The question here is at which biaxial strain in its plane the density of states near the Fermi level of TaWS4 (single layer) reaches 0.39 states/eV per atom, within 0.01 states/eV per atom. I answered it with LDA calculations in SIESTA. I should say that runs are possible at -3, -1.5, 0, +1.5 and +3 % and at nothing in between.

At 0 %, the first calculation gave 0.42 states/eV per atom. That is too high, and from one run alone it isn't clear which way to go, so the second run was at −1.5 %. It gave 0.46 states/eV per atom. Going by a straight line through the last two points, the target should be reached near +1.1 %. The nearest available setting, +1.5 %, gave 0.39 states/eV per atom. That meets the target within the tolerance, so there was no need to go further. In all, the search used three runs.

For reference, this is the full list of runs, in the same order as they were carried out.

```
strain (%)  DOS within 0.2 eV of the Fermi level (states/eV per atom)
0                                                                0.42
−1.5                                                             0.46
1.5                                                              0.39
```